## Finding the strain along [0001] under uniaxial stress that gives WMoSeS3 (P3m1) the right density

The aim here is to find the strain along [0001] under uniaxial stress at which the density of WMoSeS3 (P3m1) reaches 7.140 g/cm³, within 0.020 g/cm³. Calculations with GFN1-xTB in tblite provide the answer. Because runs can only be performed at -3.6, -2.4, -1.2 and 0 %, the question comes down to choosing among these settings.

The search begins at 0 %, where the result is 7.098 g/cm³. It is known that stretching a crystal usually lowers its density. Since the value found so far is too low, the search shifts accordingly to -1.2 %, where the result is 7.173 g/cm³. In the end no setting hits the mark. The neighbouring settings -1.2 % and 0 % give results that bracket the target of 7.140 g/cm³, yet neither falls within the tolerance. The closer of the two is -1.2 %, at 7.173 g/cm³, and a straight line between the two results would reach the target at roughly -0.7 %.